The question is which share of S replaced by Se gives Hf3P2S3 (P-62m) a density of states near the Fermi level of 0.211 states/eV per atom, allowing 0.005 states/eV per atom. It is settled by PBE calculations in VASP. The data cover the settings 0, 33.3, 66.7 and 100 % and no others.

A first calculation at 66.7 % returns 0.226 states/eV per atom.

Too high, and with only one point the trend is unknown. A run at 100 % gives 0.253 states/eV per atom.

On a straight line through the previous two results the target falls at about 48 %. Running at 33.3 %, the nearest setting, gives 0.199 states/eV per atom.

The search ends without a match. The target of 0.211 states/eV per atom falls between the results for 33.3 % and 66.7 %, two neighbouring settings, and neither is within the tolerance. 33.3 % is closer, with 0.199 states/eV per atom, and a straight line between the results meets the target at about 48 %.

For reference, the runs appear here in the order in which they were made.

```
share replaced (%)  DOS within 0.4 eV of the Fermi level (states/eV per atom)
66.7                                                                    0.226
100                                                                     0.253
33.3                                                                    0.199
```